The target is a formation energy of -0.48 eV/atom, within 0.06 eV/atom, among 12 crystals that contain aluminium. Each candidate is calculated in turn with PBEsol, using Quantum ESPRESSO. The mean atomic mass of each candidate is already known:

```
candidate,mean atomic mass (u)
AlGaFe4O8 (F-43m),32
AlGa3O6 (Pm),33
LaYAl2S6 (R32),47
HfTi3Al2C2 (P3m1),50
AlGa2Sb2As (I-4m2),81
Al4Sb3As (I-42m),69
AlIn4P5 (I-4m2),64
Sr4Li4AlSn3 (P3m1),63
Zr3Al (P6_3/mmc),75
Al5In2P7 (R3m),42
Sc2AlGaS5O (Cm),36
AlInCu2S4 (I-4),50
```

Within crystals that contain aluminium, earlier results link a higher mean atomic mass to a higher formation energy in most cases, which guides the choice of candidates. Starting with HfTi3Al2C2 gives -0.74 eV/atom. Since the result falls short of the target, Sr4Li4AlSn3 follows, its mean atomic mass being higher at 63 u. The result is -0.45 eV/atom. With this result, the crystal sought has been found, and the search stops after two runs.